The task is to find the pressure at which In2CuPS2 (I-4m2) has a change in volume per atom of −3.776 %, within 0.200 %, using PBEsol in GPAW. Calculations are available only at the following settings: 1.5, 3, 4.5 and 6 GPa.

At 1.5 GPa, the first run yields −1.956 %.

A value that is too high at an extreme setting leaves one direction open. The search moves to 3 GPa, which gives −3.730 %. The result meets the target of −3.776 % within the tolerance, so no further run is needed. The search took two runs.